## Control of the band gap of ZrSiC2 (Cm) by the strain along [001] under uniaxial stress

For ZrSiC2 (Cm), we search for the strain along [001] under uniaxial stress that gives a band gap of 0.21 eV, within 0.01 eV, using PBE as implemented in GPAW. We compute this quantity only at -3, -2, -1 and 0 %.

The first run, at 0 %, gives 0.34 eV. Because the first run sits at an extreme setting and its value exceeds the target, every remaining candidate lies on one side. The next run uses −2 % and yields 0.21 eV. With this value inside the tolerance around the target of 0.21 eV, the search concludes.